This report follows a search among 8 crystals of space group P3_221. The target is a band gap of 2.83 eV within 0.30 eV, and we calculate each candidate with mBJ in VASP 6.6.1. These calculations start from structures that we relax beforehand with PBEsol. We already know the mean atomic mass of all candidates, as the following table shows.

| candidate | mean atomic mass (u) |
|---|---|
| TiO2 | 27 |
| AlNO4 | 17 |
| SiO2 | 20 |
| AlAsO4 | 28 |
| Te | 128 |
| AlBiO4 | 50 |
| Se | 79 |
| AlSbO4 | 35 |

Earlier results for crystals of space group P3_221 show that those with a higher mean atomic mass mostly have a smaller band gap, and this guides the choice.

First we calculate AlNO4 and obtain 7.87 eV. The result is too high, so we move to a crystal with a higher mean atomic mass: Se, with 79 u. It gives 0.78 eV. By linear estimate from the last two results, the target lies near a mean atomic mass of 61 u. The closest remaining candidate, AlBiO4 at 50 u, gives 2.67 eV. This crystal meets the criterion, and the search closes.